# Selecting from crystals of four elements by effective hole mass

Which of 11 crystals of four elements has an effective hole mass of 1.128 mₑ, within 0.040 mₑ? The effective hole mass is calculated for one candidate at a time with AM05 in SIESTA.

Earlier calculations give the following values of band gap for the candidates.

```json
[
  {"candidate": "ZnCd3Te3Se", "structure": "Amm2", "band gap (eV)": 0.75},
  {"candidate": "Al3Ga3Sb2As4", "structure": "Cm", "band gap (eV)": 0.67},
  {"candidate": "Al2GaInP4", "structure": "R3m", "band gap (eV)": 1.22},
  {"candidate": "KTiBiO4", "structure": "P4/nmm", "band gap (eV)": 2.27},
  {"candidate": "BaSr2Hf3O9", "structure": "P-3m1", "band gap (eV)": 3.58},
  {"candidate": "Mg2Zn5CdO8", "structure": "Pm", "band gap (eV)": 0.92},
  {"candidate": "Al2In3BP6", "structure": "Cm", "band gap (eV)": 0.50},
  {"candidate": "Cu4SiGeS6", "structure": "P1", "band gap (eV)": 0.48},
  {"candidate": "Sc2AlGaN4", "structure": "I-4", "band gap (eV)": 2.74},
  {"candidate": "BaSr2Ti3O9", "structure": "P-3m1", "band gap (eV)": 1.77},
  {"candidate": "AlGa2AsP2", "structure": "P3m1", "band gap (eV)": 1.48}
]
```

Among crystals of four elements, a larger band gap has mostly gone with a larger effective hole mass in earlier results, and the search uses this as a guide.

First comes AlGa2AsP2, whose effective hole mass comes out as 0.222 mₑ. With the value below the target, Sc2AlGaN4 is tried next for its larger band gap of 2.74 eV. The result is 2.696 mₑ. Next is BaSr2Ti3O9, with a band gap of 1.77 eV, closest among the remaining candidates to the estimate of 1.94 eV from a straight line through the last two results. It gives 1.109 mₑ. With this crystal found, the search is complete after three runs.